### Tuning the density of states near the Fermi level of W (Pm-3n) through the share of W replaced by Ti

The task is to find the share of W replaced by Ti at which W (Pm-3n) has a density of states near the Fermi level of 0.507 states/eV per atom, within 0.010 states/eV per atom. Calculations with PBEsol, run in the unnamed plane-wave code, provide the answer. The available runs cover 0, 3.12, 6.25 and 12.5 % and nothing in between.

Starting from 0 %, the calculation gives 0.428 states/eV per atom.

The search began at one boundary of the settings, where the value proved too low. Moving to the only side left, it tries 3.12 % and finds 0.451 states/eV per atom.

A straight line through the last two runs reaches the target at about 10.7 %. The nearest available setting is 12.5 %, which gives 0.656 states/eV per atom.

Drawing a straight line through the last two points puts the target near 5.7 %. The closest setting we can use is 6.25 %, and it yields 0.512 states/eV per atom.

This result falls inside the tolerance, and the search stops here.